## Screening crystals that contain platinum for a target maximum zone-centre phonon frequency without LO shift

We look among 14 crystals that contain platinum for one with a maximum zone-centre phonon frequency without LO shift of 424.0 cm⁻¹, within 10.0 cm⁻¹. The candidates are calculated one after the other with r2SCAN, using VASP 6.6.1.

The mean atomic mass is already known for every candidate and is listed in the table below.

| candidate | structure | mean atomic mass (u) |
|---|---|---|
| MnPt3 | Cu3Au type | 160.04 |
| PtGeTeS | R3m | 106.84 |
| CoPtSi4 | P4/mmm | 61.06 |
| ScPtSb | half-Heusler | 120.60 |
| PtRhSi | half-Heusler | 108.69 |
| TaPtSi | Pnma | 134.71 |
| Pd3PtSi8 | Pm-3m | 61.59 |
| HfPtSi | half-Heusler | 133.89 |
| Fe2PtSn | F-43m | 106.37 |
| Rb2PtI6 | Fm-3m | 125.27 |
| Co3PtSi4 | R3 | 60.53 |
| CoPtO2 | R-3m | 71.50 |
| Ag2PtI3Br | Amm2 | 124.49 |
| HfPt | Cmcm | 186.79 |

Since earlier results for crystals that contain platinum show the maximum zone-centre phonon frequency without LO shift mostly to be lower when the mean atomic mass is higher, the candidates are chosen with this in mind.

1. Starting with HfPtSi, we obtain a maximum zone-centre phonon frequency without LO shift of 262.0 cm⁻¹.
2. As the result lies below the target, the next choice is Fe2PtSn, with a lower mean atomic mass of 106.37 u. It gives 200.9 cm⁻¹.
3. The result for Fe2PtSn moved away from the target, against the rule of thumb, so mean atomic mass is not all that counts. The search goes on. Since the value falls short of the target, the next candidate should have a lower mean atomic mass. This is CoPtSi4, at 61.06 u, which yields 422.2 cm⁻¹.

This crystal is therefore the one we were looking for, and no further candidates need checking.